## Biaxial strain in the (100) plane required for a specified density in Ti3NbO8 (P2/m)

This memo records a search for the biaxial strain in the (100) plane at which Ti3NbO8 (P2/m) has a density of 4.45 g/cm³, within 0.01 g/cm³, using SevenNet-l3i5 in SevenNet 0.13.0. The set of permitted settings is -3, -1.5, 0, +1.5 and +3 %. Runs outside this set are not possible.

Run 1 at 0 %: 4.54 g/cm³. Value so far: too high. Known behaviour: stretching a crystal usually lowers its density. Next setting: +3 %, result 4.45 g/cm³. The result meets the target of 4.45 g/cm³ within tolerance. The search ends after two runs.